Among 10 crystals of space group Pm, one with a Young's modulus of 69.4 GPa, within 4.0 GPa, is to be found. Candidates are calculated one by one with PET-MAD-S 1.6 in UPET 0.3.1.

We start from known values. The volume per atom of each candidate has been calculated before, and the table shows the results.

```json
[
  {"candidate": "AlGaIn6N8", "volume per atom (Å³)": 14.28},
  {"candidate": "Ge2SnN4", "volume per atom (Å³)": 13.66},
  {"candidate": "Y2GaBP4", "volume per atom (Å³)": 20.20},
  {"candidate": "HfTi2TaSi8", "volume per atom (Å³)": 14.73},
  {"candidate": "Ga4In4Sb7As", "volume per atom (Å³)": 31.16},
  {"candidate": "Nb4W3Mo", "volume per atom (Å³)": 16.94},
  {"candidate": "AlIn5As5P", "volume per atom (Å³)": 26.95},
  {"candidate": "Cu6MoSnS8", "volume per atom (Å³)": 18.78},
  {"candidate": "NaHfAl4", "volume per atom (Å³)": 18.78},
  {"candidate": "ZrTiPt2Si4", "volume per atom (Å³)": 15.11}
]
```

Among crystals of space group Pm, a larger volume per atom mostly goes with a lower Young's modulus, according to earlier results. This helps us choose the next candidate. The first candidate is NaHfAl4, and its Young's modulus comes out as 79.2 GPa. Since the value is too high, we look for a larger volume per atom. AlIn5As5P, at 26.95 Å³, gives 71.5 GPa. The result fits the target of 69.4 GPa, so this is the crystal we wanted. In all, the search took two runs.